**Value of pressure giving a required lattice parameter a for Cu2AgSb (F-43m)**

At which pressure does the lattice parameter a of Cu2AgSb (F-43m) reach 6.384 Å, within 0.006 Å? Calculations with PET-MAD-S 1.6 in UPET answer this. No settings other than 0, 2, 4 and 6 GPa are available for runs.

The search starts at 0 GPa, with a result of 6.433 Å. So far the result is too high, and because pressure usually shortens the lattice parameters, the search moves to 4 GPa: 6.346 Å.

By a straight line through the last two runs, the target lies near 2.3 GPa. At 2 GPa, the nearest available setting, the result is 6.387 Å. That is close enough to the target, so the search stops here.

The table below gives every run in order of execution.

```
pressure (GPa)  a (Å)
0               6.433
4               6.346
2               6.387
```